**Cs2CdS2O6 (R-3m): lattice parameter c against pressure**

Calculations with PBEsol in GPAW 26.7.0 are used to find a suitable pressure for Cs2CdS2O6 (R-3m). The target is a lattice parameter c of 19.90 Å. The tolerance is 0.08 Å. The available settings are limited to 0, 1.5, 3 and 6 GPa.

Run one uses 0 GPa. It yields 20.96 Å. The current value is too high. It is known that pressure usually shortens the lattice parameters. The search therefore moves to 3 GPa, which gives 19.93 Å. The result matches the target of 19.90 Å within the tolerance. No further runs are needed.